For ZrTaNb4N6 (C2/m), the volume per atom is to be brought to 11.27 Å³, within 0.01 Å³, by choosing the biaxial strain in the (100) plane. Calculations with PET-OMat-S in UPET at different settings settle the question. Calculations are available only at -1, 0, +1 and +2 %, so the answer has to be chosen from among these settings.

Starting at +2 %, the result is 11.35 Å³. As the value we have is too high, we use the fact that stretching a crystal usually gives it more volume to decide where to go next. This points to +1 %, for which the calculation gives 11.28 Å³. That is close enough to the target, and the search is complete after two runs.